At which biaxial strain in the (0001) plane does GeSn3Te3Se (R3m) reach a volume per atom of 29.00 Å³, within 0.03 Å³? We settle this with PBEsol calculations done in VASP 6.6.1. We can run the calculation at -3, -2, -1 and 0 %, but not at settings between these values.

A first run at 0 % yields 29.45 Å³. Our current value was too high. Physics helps here: stretching a crystal usually gives it more volume. That fixes the side of the next setting, -2 %, and the run there gave 29.02 Å³. This result is inside the tolerance, so the search is complete.